Search over pressure for the target c-axis product of resistivity and mean free path of NbN (WC type)

The aim here is to find the pressure at which NbN (WC type) has a c-axis product of resistivity and mean free path of 69.1 ×10⁻¹⁶ Ω m², to within 0.4 ×10⁻¹⁶ Ω m². The runs were done with PBEsol in GPAW 26.7.0. Calculations are available only at the following settings: 0, 3, 6, 9 and 12 GPa.

At 3 GPa, the starting point, the result is 71.0 ×10⁻¹⁶ Ω m². The value is above the target. With only one point the direction is not yet known, so we tried 9 GPa next and got 67.5 ×10⁻¹⁶ Ω m².

A straight line through the last two runs reaches the target at about 6.3 GPa. The nearest available setting is 6 GPa, which gives 69.0 ×10⁻¹⁶ Ω m². This is within the tolerance of the target, so the search stops here after three runs.